The question here is which strain along [11-20] under uniaxial stress brings the mean nearest-neighbour distance of Al2GaInO6 (R3) to 1.9016 Å, within 0.0005 Å. We answer it with PET-OMAD-S+D3(BJ) calculations in UPET. The choice is limited to the settings that can actually be calculated, namely -1.6, -0.8, 0, +0.8 and +1.6 %.

At 0 %, the first calculation comes out at 1.9005 Å. The value so far is too low. Since stretching a crystal usually moves its atoms apart, the next setting to try is +1.6 %, which gives 1.9030 Å. Drawing a straight line through the last two results puts the target near +0.70 %. We take +0.8 %, the closest setting on offer, and get 1.9017 Å. With this result inside the tolerance, the search is complete after three runs.